This search covers 12 crystals that contain molybdenum. The target is a formation energy of −0.6796 eV/atom, with a tolerance of 0.0900 eV/atom, and I calculate the candidates singly with PBEsol in GPAW. For each candidate, the mean nearest-neighbour distance from earlier calculations is listed below.

```
candidate           mean nearest-neighbour distance (Å)
TiV3Mo8 (P-4m2)                                   2.702
FeMo (Cmmm)                                       2.575
WMoN2 (Cc)                                        2.144
WMoO6 (Amm2)                                      1.781
HfTa2WMo2C6 (Pm)                                  2.163
Ir3Mo3SiGe2 (P-6)                                 2.441
Sr2ZrMoO6 (P4/mmm)                                2.173
W4MoC5 (Cm)                                       2.185
MoSnS5 (Pmn2_1)                                   2.251
VAl2Mo5 (P-4m2)                                   2.510
WMoS6 (P4mm)                                      2.206
MoN (P6_3mc)                                      2.132
```

Earlier results for crystals that contain molybdenum indicate that the formation energy tends to be higher when the mean nearest-neighbour distance is larger, so I chose candidates with this in mind.

I started with WMoS6. Its formation energy comes out as −0.0703 eV/atom. Since the result is too high, I moved to MoN, whose mean nearest-neighbour distance is smaller at 2.132 Å. The result is −0.6191 eV/atom. This crystal meets the target of −0.6796 eV/atom, and I stopped the search here.